Our aim is to find the biaxial strain in the (001) plane at which Mg5ZnO6 (C2/m) has a volume per atom of 9.21 Å³, within 0.02 Å³. To this end we carry out a series of rigid-ion Morse calculations in LAMMPS 22 Jul 2025. In answering this, we are restricted to the settings at which a run can be made, namely -3, -2, -1 and 0 %.

At 0 %, the first calculation gives a value of 9.45 Å³. We know that stretching a crystal usually gives it more volume. With the current value too high, this points us toward -2 %, and the run there gives 9.20 Å³. The result therefore lies close enough to the target of 9.21 Å³, and we stop after two runs. By interpolation between the runs, we can place the exact value of 9.21 Å³ at roughly -1.92 %.